Using PET-MAD-S 1.6 in UPET, we calculate the estimated Vickers hardness of 15 crystals of three elements one at a time until we find one that reaches 3.48 GPa within 0.20 GPa.

The table below gives the mean nearest-neighbour distance of every candidate, taken from earlier calculations.

| candidate | structure | mean nearest-neighbour distance (Å) |
|---|---|---|
| In2AsP | P3m1 | 2.5854 |
| Al4GaSb5 | I-4 | 2.6729 |
| Al4P3N | R3m | 2.1870 |
| Al4SbAs3 | Pmm2 | 2.4914 |
| Al5InAs6 | Pmm2 | 2.4693 |
| Al7Sb6As | R3m | 2.6277 |
| Al3SbAs2 | P3m1 | 2.4957 |
| SiSnC | P3m1 | 2.1046 |
| In4SbP3 | P-43m | 2.6059 |
| Ga5Sb4As | I-4m2 | 2.6068 |
| Ga3As2P | P3m1 | 2.4063 |
| In4Sb3P | Pmm2 | 2.6989 |
| Si2GeSn5 | I-42m | 2.6590 |
| Ge3Sn3N8 | R-3m | 2.0368 |
| In2AsP | C2 | 2.5823 |

Among crystals of three elements, a larger mean nearest-neighbour distance has mostly gone together with a lower estimated Vickers hardness in earlier results. We use this trend to decide which candidate to try next.

The first candidate is Al4P3N, and the calculation gives an estimated Vickers hardness of 7.69 GPa.

This is too high, so a crystal with a larger mean nearest-neighbour distance is chosen next: Ga3As2P, with a mean nearest-neighbour distance of 2.4063 Å. It gives 6.50 GPa.

As the last result is too high, we pick In2AsP (C2), whose mean nearest-neighbour distance of 2.5823 Å is larger, and find 4.04 GPa.

The straight line through the two most recent results reaches the target at a mean nearest-neighbour distance of about 2.6224 Å. Choosing the nearest remaining crystal, Al7Sb6As with 2.6277 Å, we find 4.24 GPa.

Contrary to the rule of thumb, Al7Sb6As took us further from the target, which shows that the mean nearest-neighbour distance does not decide everything. The search goes on. Since the result is too high, Al4GaSb5 comes next. Its mean nearest-neighbour distance of 2.6729 Å is larger. The calculation gives 3.98 GPa.

Since the result is too high, In4Sb3P comes next. Its mean nearest-neighbour distance of 2.6989 Å is larger. The calculation gives 3.37 GPa.

The result lies close enough to the target of 3.48 GPa, and this crystal is therefore the one sought.